Here we want to know what biaxial strain in the (010) plane brings the band gap of HfTiO4 (Pc) to 3.17 eV, within a tolerance of 0.01 eV. Each step is a calculation with PBEsol using VASP 6.6.1. Keep in mind that runs can only be done at the following settings: -1.5, -1, -0.5 and 0 %.

To begin, a run at -1.5 % yields 3.24 eV. Because we started at an extreme setting and the result was too high, there is only one direction left to go. Next comes -1 %, which gives 3.22 eV.

From the last two runs, a linear estimate puts the target at roughly +0.25 %. We take 0 %, the nearest available setting, and obtain 3.12 eV. A straight line through the last two runs reaches the target at about -0.50 %. The nearest available setting is -0.5 %, which gives 3.17 eV. Since this lies within the tolerance, no further runs are needed.